### Locating a required formation energy among crystals of space group Cmmm

The question is which of 15 crystals of space group Cmmm has a formation energy of -2.51 eV/atom, within 0.10 eV/atom. The formation energy is calculated for one candidate at a time with PBEsol in VASP. For all candidates, the mean atomic mass is available beforehand, as listed below.

\begin{tabular}{lr}
\hline
candidate & mean atomic mass (u) \\
\hline
La3Al2FeO9 & 45 \\
NbReW & 154 \\
TaV3O8 & 38 \\
AgPt3 & 173 \\
TiNi2PdSi8 & 41 \\
NbSeO & 63 \\
BaMn3O4 & 46 \\
CuPd3 & 96 \\
CoNi2Pt & 93 \\
MoPbS4 & 72 \\
CaCuPt4 & 147 \\
TaCrO4 & 49 \\
Ba3Ti2SnO9 & 51 \\
Mg2InTlI8 & 115 \\
W2MoS8O & 61 \\
\hline
\end{tabular}

Among crystals of space group Cmmm, earlier results indicate that a higher mean atomic mass mostly goes with a higher formation energy. The search uses this as a guide.

The first candidate is NbReW, with a calculated formation energy of -0.07 eV/atom.

Since the value exceeds the target, the next candidate should have a lower mean atomic mass. The calculation for W2MoS8O, whose mean atomic mass is 61 u, gives -0.11 eV/atom.

Because the result lies above the target, the choice falls on a crystal with a lower mean atomic mass, namely TaV3O8 (38 u). The calculated value is -2.59 eV/atom.

This crystal is therefore the one sought, and the search ends here.